The aim is to identify one of 13 crystals with the half-Heusler structure with an elastic constant C44 of 92.8 GPa, accurate to 3.0 GPa, and PBEsol calculations in SIESTA are carried out candidate by candidate. Previous calculations have established the formation energy for each candidate, and the table that follows gathers these results.

```
candidate,formation energy (eV/atom)
LiScSn,-0.376
MgCdGe,-0.105
LiMgBi,-0.418
ZrPtSi,-1.058
TiPtSi,-0.966
MgAuSn,-0.408
InAuSn,-0.154
InPtSn,-0.459
KInSn,-0.124
VCoSi,-0.590
TiPtGe,-0.855
HfAlCu,-0.245
CaLiBi,-0.733
```

The choice of candidates was guided by earlier results for crystals with the half-Heusler structure, in which a higher formation energy is mostly accompanied by a lower elastic constant C44. KInSn is taken as the first candidate and yields 11.9 GPa. Too low a result leads next to TiPtGe, whose formation energy of −0.855 eV/atom is lower, and the calculation gives 78.9 GPa. A straight line through the last two points indicates a formation energy of about −1.007 eV/atom, and TiPtSi, whose formation energy of −0.966 eV/atom is the nearest among the rest, returns 92.3 GPa. As this result meets the target within the tolerance, this crystal is the one being looked for, and the search was complete after three runs.